To identify which of 10 crystals that contain lanthanum had a c-axis product of resistivity and mean free path of 8.34 ×10⁻¹⁶ Ω m² within 2.00 ×10⁻¹⁶ Ω m², the candidates were calculated individually with PBEsol in VASP 6.6.1.

Values of the Fermi velocity for each candidate were available from earlier calculations and are listed in the following table.

| candidate | structure | mean Fermi velocity (×10⁵ m/s) |
|---|---|---|
| LaGe2 | I4/mmm | 6.198 |
| LaC2 | I4/mmm | 7.453 |
| La2CF | R-3m | 5.622 |
| LaAlSi | P-6m2 | 4.145 |
| La2CCl | R-3m | 4.981 |
| LaSi2 | I4/mmm | 6.450 |
| LaHg2 | P6/mmm | 5.565 |
| LaHfN2 | R-3m | 7.211 |
| La2HC | R-3m | 4.173 |
| LaZrN2 | R-3m | 7.412 |

Earlier results for crystals that contain lanthanum showed that those with a higher Fermi velocity mostly had a smaller c-axis product of resistivity and mean free path, and this guided the choice of candidates.

LaZrN2 was calculated first, and its c-axis product of resistivity and mean free path was found to be 12.72 ×10⁻¹⁶ Ω m².

The value lay above the target, so the search moved to a higher Fermi velocity. For LaC2, with 7.453 ×10⁵ m/s, the calculation gave 9.59 ×10⁻¹⁶ Ω m².

With this result the search was complete, as the crystal met the target.